Target: a band gap of 1.21 eV for WTe2 (single layer), within 0.02 eV. The share of Te replaced by Se is varied, and each run is calculated with PBE in PySCF. The calculations use structures relaxed with PBEsol. Only the settings 0, 37.5, 62.5, 87.5 and 100 % are accessible to the calculations.

At 87.5 %, the first run yields 1.56 eV. The result exceeds the target, but one run cannot show the direction. A second run, at 37.5 %, yields 1.33 eV. A straight line through the two latest results meets the target near 11 %, so 0 % is run next. It gives 1.22 eV. This satisfies the target within tolerance, and the search ends.